# Search over biaxial strain in the (0001) plane for a target volume per atom in Mo2Si5C7 (R3m)

Using VASP with PBEsol, we locate the biaxial strain in the (0001) plane at which Mo2Si5C7 (R3m) reaches a volume per atom of 11.468 Å³ to within 0.020 Å³. The available settings are limited to 0, +1, +2 and +3 %.

Our starting point is 0 %, with a result of 10.966 Å³. The current value is too low. Since stretching a crystal usually gives it more volume, the next run uses +2 % and gives 11.293 Å³. The last two runs define a straight line that meets the target at about +3.1 %. We therefore calculate at +3 %, the nearest option, which gives 11.458 Å³. This satisfies the tolerance, and the search concludes.